To find which of 10 single layers reaches an ionisation energy of 7.745 eV within 0.090 eV, we ran RPBE+D3 calculations in VASP 6.6.1, one candidate at a time. All calculations started from structures that had been relaxed with PBE+D3(BJ).

Each candidate's band gap had been calculated earlier. These values are given below.

```
candidate    band gap (eV)
Bi2Te3                1.13
MgCdBr2Cl2            3.76
As2Se3                0.82
SnSeS                 1.01
ZnCdBr4               3.48
LiBiCl4               3.04
ZnCdCl4               4.27
BaSnF4                4.09
SiGe2P3               1.79
BiSb3Te4Se2           0.75
```

For single layers, earlier results indicated that the ionisation energy is mostly higher where the band gap is larger. The choice was guided by this.

First calculated was MgCdBr2Cl2, with an ionisation energy of 7.204 eV. This was too low, so a crystal with a larger band gap came next: ZnCdCl4, whose band gap is 4.27 eV. It gave 7.759 eV. That matched the target of 7.745 eV, and no further crystals were checked.